Which of 13 crystals that contain beryllium has a Young's modulus of 70 GPa, within 3 GPa? The Young's modulus is calculated for one candidate at a time, with PET-OMat-S in UPET 0.3.1. For each candidate, the mean nearest-neighbour distance had already been calculated. These values are collected in the table below.

| candidate | structure | mean nearest-neighbour distance (Å) |
|---|---|---|
| BeCu2GeTe2Se2 | C2 | 2.388 |
| Mg2BeCd2HgS6 | Pm | 2.373 |
| BeFeNiSi | F-43m | 2.336 |
| MgBeCd2Se4 | Pmm2 | 2.448 |
| LiBeP | P4/nmm | 2.341 |
| Be3HgTe2S2 | P3m1 | 2.292 |
| BeCdSi2P4 | I-4 | 2.277 |
| BeCd5Te4Se2 | P3m1 | 2.686 |
| Zn2BeSe2S | P3m1 | 2.326 |
| Zn4Be2Se3S3 | Cm | 2.265 |
| ZnBe2CdTe2Se2 | Cm | 2.402 |
| BeCu2GeTe4 | I-4 | 2.516 |
| BeGeAsP | R3m | 2.257 |

A trend known from earlier results for crystals that contain beryllium was used: a larger mean nearest-neighbour distance mostly goes with a lower Young's modulus. First, BeFeNiSi is calculated, giving a Young's modulus of 274 GPa. The last value lies above the target. Moving to a larger mean nearest-neighbour distance, BeCd5Te4Se2 (2.686 Å) is calculated, and 40 GPa is obtained. A crystal with a smaller mean nearest-neighbour distance is required, as the last value is too low. BeCu2GeTe4, whose mean nearest-neighbour distance is 2.516 Å, yields 65 GPa. A straight line through the last two results puts the target at a mean nearest-neighbour distance of about 2.482 Å. Of the remaining candidates, MgBeCd2Se4 comes closest with 2.448 Å, and it gives 53 GPa. Against expectation, MgBeCd2Se4 gives a value further from the target. The mean nearest-neighbour distance thus does not account for everything, and further candidates are calculated. Since the value is too low, a candidate with a smaller mean nearest-neighbour distance is chosen. ZnBe2CdTe2Se2 (2.402 Å) gives 70 GPa. The target 70 GPa is thereby met, so this crystal was taken as the one looked for.